We look for the biaxial strain in the (001) plane that brings the density of HfTi2IrSi4 (Pm) to 8.090 g/cm³. A deviation of 0.010 g/cm³ is allowed. The method is MACE-MPA-0, in MACE. The available settings are -1.2, 0, +1.2 and +2.4 %, and no others.

Start at +1.2 %. The result is 7.963 g/cm³. The result is too low. Recall that stretching a crystal usually lowers its density. We therefore try 0 % and get 8.030 g/cm³. From the last two runs, a straight line puts the target at about -1.1 %. The nearest setting is -1.2 %. There we get 8.092 g/cm³. 8.092 g/cm³ at -1.2 % meets the target. Done after three runs.